Dependence of the volume per atom of GaIn3Sb4 (Amm2) on strain along [010] under uniaxial stress

Aim: to find the strain along [010] under uniaxial stress at which the volume per atom of GaIn3Sb4 (Amm2) reaches 33.806 Å³, within 0.030 Å³. Method: PBEsol calculations in SIESTA. No setting other than 0, +1.2, +2.4 and +3.6 % can be used in the runs.

The first run is made at +3.6 % and gives 33.980 Å³. At this stage the result is too high, and stretching a crystal usually gives it more volume. Setting +2.4 % is therefore run next. It gives 33.815 Å³. The result agrees with the target of 33.806 Å³ to within the tolerance, so the search is complete after two runs.